### A search among crystals of space group P4/mmm for a given net spin moment per atom

The task is to identify which of 11 crystals of space group P4/mmm has a net spin moment per atom within 0.1 μB of 2.2 μB, calculating the net spin moment per atom with PBE in CP2K for one candidate at a time. For each candidate, the density of states near the Fermi level is known from earlier calculations:

```
candidate   DOS within 0.2 eV of the Fermi level (states/eV per atom)
FePd                                                             0.71
CaOsTeO2                                                         0.47
ZrCrN2                                                           0.36
MnAl                                                             0.54
VWN2                                                             0.70
HfRuN2                                                           0.67
TiNbSn2O6                                                        0.28
NiAu                                                             1.32
NbCrC2                                                           0.49
Fe2Co2NiPt                                                       0.82
Fe4Co3Pt                                                         0.88
```

For crystals of space group P4/mmm, earlier results indicate that the net spin moment per atom is mostly larger where the density of states near the Fermi level is higher. The choice of candidates follows this trend.

1. The first candidate is FePd, with a net spin moment per atom of 1.7 μB.
2. Below target, so the search moves to Fe4Co3Pt, with a higher density of states near the Fermi level (0.88 states/eV per atom), and obtains 2.2 μB.

With this result the crystal in question is found, after two runs.